Search over 10 crystals that contain indium for a formation energy of −0.15 eV/atom, within 0.02 eV/atom. One PET-OMAD-S calculation per candidate, run in UPET.

From earlier calculations, the volume per atom of each candidate is known:

| candidate | volume per atom (Å³) |
|---|---|
| TaInSe2S2 (P2_1/c) | 21.140 |
| GaIn3P4 (R3m) | 24.085 |
| InPd2As (Pmn2_1) | 17.408 |
| ScAl2InN4 (R3m) | 10.078 |
| AlIn5As3P3 (P3m1) | 25.897 |
| Ga2In3BN6 (Amm2) | 10.948 |
| AlIn2Sb2P (P3m1) | 29.510 |
| GaInTe2 (R-3m) | 26.711 |
| Al2In4AsP5 (Pm) | 24.019 |
| GaIn3SbAs3 (Pm) | 28.299 |

In earlier results for crystals that contain indium, volume per atom and formation energy mostly rise together: a larger volume per atom goes with a higher formation energy. The next candidate is chosen on that basis. First candidate: GaIn3P4, formation energy −0.23 eV/atom. Below target. Next is AlIn5As3P3, with a larger volume per atom of 25.897 Å³: −0.23 eV/atom. Too low. GaInTe2, whose volume per atom is 26.711 Å³, is larger in volume per atom and gives −0.26 eV/atom. GaInTe2 went the wrong way despite its volume per atom, so the volume per atom alone does not decide. Continuing. To bring the value up, AlIn2Sb2P is chosen for its larger volume per atom (29.510 Å³). Result: −0.10 eV/atom. Linear estimate: target near volume per atom 28.635 Å³. GaIn3SbAs3, at 28.299 Å³, is closest among those left and gives −0.15 eV/atom. This crystal matches the target within the tolerance, which ends the search after five runs.